Searching crystals that contain selenium for a target minimum direct gap

Among 12 crystals that contain selenium, the aim is to find one with a minimum direct gap of 0.82 eV, within 0.04 eV, by calculating the minimum direct gap with PBE+D4 in VASP for one candidate after another. The structures used here had been relaxed beforehand with PBE+D3(BJ).

For every candidate the mean atomic mass is already known, as listed below.

\begin{tabular}{lr}
\hline
candidate & mean atomic mass (u) \\
\hline
Sb2Se3 (Pnma) & 96 \\
As2Se3 (P2\_1/c) & 77 \\
In8Te2Se3S3 (P3m1) & 94 \\
GaSe (P6\_3/mmc) & 74 \\
Bi2Sb2Te2Se3S (Pm) & 119 \\
Bi4Te3Se3 (P2/m) & 146 \\
As2Se3 (C2/m) & 77 \\
Ga2SeS (C2/m) & 63 \\
Ga3InSe4 (P3m1) & 80 \\
GaSe (P-6m2) & 74 \\
P2Se3 (P2\_1/c) & 60 \\
Ga3InSe3S (P3m1) & 74 \\
\hline
\end{tabular}

For crystals that contain selenium, earlier results indicate that the minimum direct gap is mostly smaller where the mean atomic mass is higher. The search uses this as a guide. To begin with, P2Se3 is calculated and yields 1.57 eV. That is too high, so a crystal with a higher mean atomic mass comes next: Sb2Se3, whose mean atomic mass is 96 u. It gives 0.82 eV. The crystal thus meets the target within the tolerance, and the search ended.